# Finding the pressure that gives Si4SnC5 (P3m1) a chosen lattice parameter c

Our question: at what pressure does the lattice parameter c of Si4SnC5 (P3m1) reach 13.0664 Å, within 0.0060 Å? We answer it with r2SCAN calculations in the unnamed plane-wave code. Our choice is limited to 0, 1.5, 3 and 6 GPa. Any other setting is outside what we can compute.

First try: 6 GPa. This gives 12.9524 Å.

We are too low at the moment. Recall that pressure usually shortens the lattice parameters. This points us to 1.5 GPa, which gives 13.0368 Å.

A linear estimate gives about -0.1 GPa. We pick 0 GPa, the closest available setting. The run gives 13.0670 Å.

That meets the tolerance. No further runs are needed.